# Searching among crystals that contain lead for a chosen bulk modulus

The search here runs through 10 crystals that contain lead, looking for a bulk modulus of 97.5 GPa within 2.0 GPa. Each candidate is calculated in turn with PBEsol, using the unnamed plane-wave code. As a starting point, here is the volume per atom of each candidate from earlier calculations.

| candidate | structure | volume per atom (Å³) |
|---|---|---|
| BaSrPbF6 | P3m1 | 17.425 |
| Pb3SeS2 | Immm | 26.609 |
| GePb2C | P-4m2 | 24.689 |
| SnPb3O | Pm-3m | 24.989 |
| Lu2Pb2O7 | C2/m | 16.546 |
| LaPbO | P4/nmm | 23.498 |
| ZrTiSnPbO6 | R3m | 13.317 |
| Sn3PbS4 | Pm-3m | 24.159 |
| ZnCu2PbS4 | I-42m | 20.167 |
| Cu2PbS2 | I4/mmm | 17.257 |

Guided by earlier results for crystals that contain lead, the search relies on the finding that those with a larger volume per atom mostly show a lower bulk modulus.

Starting with Cu2PbS2, the calculation gives 83.7 GPa. To bring the value up, a crystal with a smaller volume per atom is chosen: ZrTiSnPbO6, at 13.317 Å³. It gives 130.7 GPa. Going by a straight line through the last two results, the target should sit at a volume per atom of about 16.100 Å³. Next comes Lu2Pb2O7 (16.546 Å³), giving 96.9 GPa. This crystal fits, and the search ends here.